This entry searches 10 crystals that contain magnesium for one with a formation energy of -2.2042 eV/atom, within 0.0900 eV/atom. Candidates are calculated one by one with PBEsol in VASP. Volume per atom for each candidate, from earlier calculations:

```
candidate,structure,volume per atom (Å³)
Mg3AlSi8,R-3m,18.6
Mg2ZnCdTe4,P3m1,32.2
MgInGe,half-Heusler,23.8
MgZn2Be2O5,Cm,9.6
Sr2MgWS6,I4/m,21.4
MgZn7O8,P3m1,11.9
Mg3Te2Se,Immm,23.9
CeMg2,cubic Laves,25.6
MgGa2O4,I4/mmm,10.6
RbNaMgF4,P4/mmm,16.9
```

In earlier data on crystals that contain magnesium, candidates whose volume per atom is larger mostly also have a formation energy that is higher. The next pick relies on this. The search starts with MgZn7O8. The result is -1.6419 eV/atom. Too high, so the search moves to a smaller volume per atom. MgZn2Be2O5 has 9.6 Å³ and gives -2.1811 eV/atom. This is the one that was looked for, with the target of -2.2042 eV/atom met.